In this example we had 10 films that contain lanthanum and wanted to find one with a surface energy of 1.032 J/m², within 0.080 J/m². We calculated the surface energy with PET-MAD-S 1.6 in UPET 0.3.1, one candidate at a time. The mean nearest-neighbour distance of each candidate was already known from earlier calculations. We listed these values in the table below.

```
candidate     crystal structure    film  mean nearest-neighbour distance (Å)
LaCuSb2(100)             P4/nmm   4.3 Å                                2.769
LaB12(001)                Fm-3m   7.6 Å                                1.751
LaZnSbO(100)             P4/nmm   8.5 Å                                2.453
LaAu(110)             CsCl type  10.5 Å                                3.094
LaB6(110)                 Pm-3m   5.9 Å                                1.863
LaB5C(110)                 P4mm  14.7 Å                                1.819
LaHg2(11-20)             P6/mmm   7.5 Å                                3.129
La2Sn(10-10)           P6_3/mmc  14.7 Å                                3.222
LaScGe(100)              I4/mmm   6.5 Å                                2.945
LaAs2(001)               P2_1/c  15.2 Å                                2.665
```

We used a trend seen in earlier results for films that contain lanthanum: those with a larger mean nearest-neighbour distance mostly had a lower surface energy. This guided which candidate we picked. We started with LaB5C(110). Its surface energy was 2.056 J/m². This was too high, so next we chose a crystal with a larger mean nearest-neighbour distance: LaAs2(001), whose mean nearest-neighbour distance is 2.665 Å. It gave 0.996 J/m². This was the crystal we had been looking for, so the search stopped here.